Which share of Co replaced by Pt brings the volume per atom of FeCo2Ni (R3m) to 13.431 Å³, within 0.100 Å³? The answer is sought with PET-OMat-S in UPET. Calculations are available only at the following settings: 0, 25, 50, 75 and 100 %.

Starting at 100 %, the run gives 13.768 Å³. Starting at an extreme setting gave a value above the target. The remaining candidates therefore all lie on one side, and 75 % is tried next. The result is 13.211 Å³. No available setting reaches the tolerance. The results for 75 % and 100 %, which are neighbours, lie on either side of the target of 13.431 Å³. Choosing the closer one gives 75 % with 13.211 Å³. On a straight line between them the target lies at about 85 %.